Which of 12 crystals of space group R-3m has a transverse speed of sound of 4.120 km/s, within 0.100 km/s? To answer this, candidates are calculated one after another with PET-OMAD-S in UPET 0.3.1.

Earlier calculations give the following values of mean nearest-neighbour distance for the candidates.

```
candidate	mean nearest-neighbour distance (Å)
Ta2Nb3C5	2.216
SnN3	1.668
Zr2HfB6	2.048
TiMoN2	2.103
AlNi	2.488
Ba2PCl	3.196
LaOF	2.463
Ag2Bi	2.891
Sc4AlN5	2.185
Al2Cu5Ag	2.484
Lu2HfB6	2.056
YSc3P4	2.656
```

The next candidate was chosen using a trend from earlier results for crystals of space group R-3m: a larger mean nearest-neighbour distance mostly goes with a lower transverse speed of sound.

For the first candidate, Zr2HfB6, the result is 5.106 km/s.

This is too high, so a crystal with a larger mean nearest-neighbour distance is next: LaOF, whose mean nearest-neighbour distance is 2.463 Å. It gives 3.709 km/s.

The last two results give a linear estimate of about 2.341 Å for the mean nearest-neighbour distance. Among the candidates left, Ta2Nb3C5 is closest with 2.216 Å, and its result is 3.664 km/s.

The result of Ta2Nb3C5 goes against the rule of thumb and lies further from the target, so the mean nearest-neighbour distance does not explain everything. The search continues. Since the value is too low, the next candidate is Lu2HfB6, with a smaller mean nearest-neighbour distance of 2.056 Å. Its result is 4.096 km/s.

This crystal is therefore the one the search was looking for.